**Bi2Sb4Te6Se3 (single layer): adjusting biaxial strain in its plane to reach a wanted ionisation energy**

The question is at which biaxial strain in its plane the ionisation energy of Bi2Sb4Te6Se3 (single layer) reaches 5.136 eV, to within 0.010 eV. We answer it by calculation with PBE in GPAW 26.7.0. It is worth stating the constraint explicitly: the only settings available for runs are 0, +1, +2 and +4 %.

At +1 %, the starting point, the result is 5.186 eV. That is too high, and from one run we cannot tell which way to go. So we try +2 % as well, which gives 5.235 eV. A linear estimate from the last two runs puts the target at roughly 0.0 %. The nearest setting is 0 %, which gives 5.135 eV. This is within the tolerance, and the search is complete after three runs.